The aim is to find the biaxial strain in the (001) plane for which CaSe (rock salt) has a band gap of 3.53 eV, to within 0.01 eV. Calculations with PBE0, carried out in VASP, serve this purpose. Structural relaxation preceded these calculations and was performed with PBEsol. Results can be obtained at -3, -2, -1 and 0 %, and at no other settings.

The first run, at 0 %, gives 3.63 eV. At the limit of the range the value obtained was higher than required. The search therefore moves inward to -2 %, for which the calculation gives 3.53 eV. This value lies within the tolerance, and the search concludes.